# Searching crystals that contain nickel for a target elastic constant C33

The aim is to find, among 14 crystals that contain nickel, a crystal whose elastic constant C33 is 225.8 GPa within 10.0 GPa. We use PBEsol in VASP 6.6.1 and calculate one candidate at a time. The table below lists the volume per atom of each candidate, taken from earlier calculations.

| candidate | structure | volume per atom (Å³) |
|---|---|---|
| Mn2GaNiN | P4/mmm | 10.54 |
| CaNi2Ge2 | I4/mmm | 16.10 |
| RbNiCl3 | P6_3/mmc | 23.79 |
| LuNi2Si2 | I4/mmm | 14.11 |
| NbNi4 | I4/m | 11.62 |
| NiBi | NiAs type | 18.86 |
| ThNi2Si2 | I4/mmm | 15.50 |
| MnFeNiPd | P4mm | 12.48 |
| In4NiAg | P4/mmm | 21.15 |
| In3NiCu | P3m1 | 17.97 |
| Li2GaNi3 | R-3m | 12.64 |
| Ni3Pb2Se2 | R-3m | 18.22 |
| Al3CoNiPt | P4mm | 12.43 |
| Ni2Pd | CdI2 type | 12.00 |

The choice is guided by a trend seen in earlier results for crystals that contain nickel: a larger volume per atom mostly means a lower elastic constant C33.

Our first choice is Li2GaNi3, with a result of 197.7 GPa.

Too low, so we pick a smaller volume per atom. For NbNi4, with 11.62 Å³, we get 299.8 GPa.

A linear estimate from the last two results places the target near a volume per atom of 12.36 Å³. The closest remaining candidate is Al3CoNiPt, with 12.43 Å³. It gives 226.6 GPa.

This crystal is the one we were looking for.